The task is to find, among 9 crystals of space group P3m1, a crystal whose effective hole mass is 1.090 mₑ to within 0.040 mₑ. The effective hole mass is computed with PBE+D3(BJ) in VASP, one crystal after another. Previous calculations have already given the minimum direct gap of all candidates, summarised below.

| candidate | minimum direct gap (eV) |
|---|---|
| ZrSn3SeS7 | 1.15 |
| W3MoTe2Se6 | 1.15 |
| PtSn2SeS5 | 1.28 |
| TiAsCl | 0.87 |
| Zn3Te2Se | 0.64 |
| Ag3AuI4 | 0.99 |
| MgPbSeS | 0.46 |
| AlGa4In3Se8 | 0.62 |
| LuAlO3 | 3.17 |

For crystals of space group P3m1, earlier results suggest a simple rule: a larger minimum direct gap usually means a larger effective hole mass. We let this rule steer the search.

The first candidate is ZrSn3SeS7, and its effective hole mass comes out as 0.306 mₑ.

The result is below target, so LuAlO3, with a larger minimum direct gap of 3.17 eV, is next. It gives 1.276 mₑ.

That is too high, so the next candidate has a smaller minimum direct gap: PtSn2SeS5, with 1.28 eV. It gives 1.070 mₑ.

This is the crystal that meets the target of 1.090 mₑ, so the search is complete.